ZnTe (wurtzite): search over biaxial strain in the (11-20) plane for a target density

I am searching for the biaxial strain in the (11-20) plane that brings the density of ZnTe (wurtzite) to 5.810 g/cm³, within 0.020 g/cm³. Each run is an r2SCAN calculation in VASP. My runs have to be done at one of -3, -1.5, 0, +1.5 and +3 %.

First setting tried: +3 %. Result: 5.384 g/cm³. So far the result is too low. I know that stretching a crystal usually lowers its density, so the next setting to try was +1.5 %. It gave 5.495 g/cm³. A straight line through the last two runs reaches the target at about -2.8 %. The nearest setting available is -3 %, which gives 5.811 g/cm³. Good enough: the result is within tolerance, and I made three runs in total.